## Finding a target minimum direct gap among crystals of two elements

Question: which of these 13 crystals of two elements reaches a minimum direct gap of 2.51 eV, within 0.30 eV? We answer it with PBE0 in PySCF, one candidate per run. The crystal structures were relaxed beforehand with another method, PBEsol.

For every candidate, the mean atomic mass is known in advance. Here it is.

```
candidate     structure  mean atomic mass (u)
NaF           rock salt                    21
NaCl          rock salt                    29
GaN           rock salt                    42
SiGe                R3m                    50
SiSn                 Cm                    73
ZnSe           wurtzite                    72
SrTe          rock salt                   108
Rb2S       antifluorite                    68
Li3As             Fm-3m                    24
BaTe2            I4/mcm                   131
TlBr          CsCl type                   142
KF            rock salt                    29
SnC              P6_3mc                    65
```

Among crystals of two elements, the minimum direct gap is mostly smaller where the mean atomic mass is higher. This is known from earlier results. We choose candidates with it in mind.

The search begins with KF, which gives 9.09 eV. The result is too high. Next comes a crystal with a higher mean atomic mass. We take BaTe2 (131 u) and get 2.49 eV. This matches the target of 2.51 eV. The search ends here.